### Selecting from crystals that contain hydrogen on the basis of density

Here 13 crystals that contain hydrogen are searched for a density of 2.85 g/cm³, within 0.20 g/cm³, with one candidate at a time calculated by PBE+D3(BJ) in the unnamed plane-wave code.

Listed below is the mean atomic mass of every candidate, which is known in advance.

| candidate | structure | mean atomic mass (u) |
|---|---|---|
| H4C2O | P2_1/c | 6.29 |
| ZrHSe2 | P-3m1 | 62.54 |
| NbH2 | CdI2 type | 31.64 |
| Na3HSe | Pm-3m | 29.79 |
| H4C | I-43m | 3.21 |
| H7C2SN | Cc | 7.01 |
| H2CClF | P2_1 | 13.70 |
| H3C2 | C2/m | 5.41 |
| BaH2 | P-3m1 | 46.45 |
| HCCl3 | Pnma | 23.87 |
| NaH | rock salt | 12.00 |
| BiH2 | CdI2 type | 70.33 |
| H2Se | P4mm | 27.00 |

For crystals that contain hydrogen, earlier results indicate that the density is mostly higher where the mean atomic mass is higher. The search uses this as a guide. Calculated first, BaH2 gives 4.74 g/cm³. Too high a result calls for a lower mean atomic mass, and Na3HSe, with 29.79 u, gives 2.83 g/cm³. Since this is within the tolerance of the target value, this crystal is the one that was looked for, found after two runs.